Screening crystals that contain lead for a target formation energy

This search looks for a crystal with a formation energy of -2.30 eV/atom, within 0.08 eV/atom, among 14 crystals that contain lead. Each candidate is calculated separately with SevenNet-l3i5 as implemented in SevenNet.

The table below lists the mean nearest-neighbour distance of each candidate, taken from earlier calculations.

\begin{tabular}{lr}
\hline
candidate & mean nearest-neighbour distance (Å) \\
\hline
Ba2PbO4 (I4/mmm) & 2.30 \\
Pb4SeS3 (P2/c) & 3.00 \\
MgSnPb4S6 (P2/m) & 2.84 \\
PbTiO3 (cubic perovskite) & 2.15 \\
HfAg4SnPb2Se8 (C2) & 2.65 \\
CsPbIBr2 (P4/mmm) & 3.29 \\
AgAuPb8 (C222) & 3.01 \\
HfSnPb2O6 (Fm-3m) & 2.24 \\
Sn3PbTe4 (Pm-3m) & 3.23 \\
Sn2Pb4P2O13 (Imm2) & 1.94 \\
CaTi2PbSeO5 (Amm2) & 2.05 \\
Al3GaPb2O8 (P1) & 1.86 \\
HgSnPb4Te6 (P-3m1) & 3.20 \\
ZnPb3S4 (Pm-3m) & 2.92 \\
\hline
\end{tabular}

The selection relies on a trend seen in earlier results for crystals that contain lead: a larger mean nearest-neighbour distance mostly accompanies a higher formation energy.

For the first candidate, Ba2PbO4, the formation energy comes out as -1.98 eV/atom. The result is too high. The next candidate therefore has a smaller mean nearest-neighbour distance: CaTi2PbSeO5, at 2.05 Å, which gives -2.41 eV/atom. A straight line through the last two results places the target at a mean nearest-neighbour distance of about 2.11 Å. Of the remaining candidates, PbTiO3 comes closest, at 2.15 Å, and gives -2.29 eV/atom. With this result the target of -2.30 eV/atom is met within the tolerance, and the search among the crystals ends here.